## Locating the thickness of a film with (110) faces at which CdTe (zinc blende) attains a prescribed band gap

This section follows a search for the thickness of a film with (110) faces that gives CdTe (zinc blende) a band gap of 1.430 eV, within 0.030 eV, the band gap being calculated with PBEsol in GPAW. It should be kept in mind that the available settings are restricted to 4.6, 6.9, 9.2 and 11.4 Å, and no calculation can be performed between or beyond them.

At 4.6 Å, the starting point, the result is 1.982 eV.

The search began at an end of the available settings, where the result proved too high. With every remaining option on the opposite side, the natural next step was 6.9 Å, and it produced 1.515 eV.

Since the last step moved towards the target without reaching it, the setting is carried on to 11.4 Å, which yields 1.306 eV.

Since the target falls between the values found at 6.9 Å and 11.4 Å, we try 9.2 Å, which lies between them, and obtain 1.441 eV.

The value is within the tolerance, so the search stops at this point.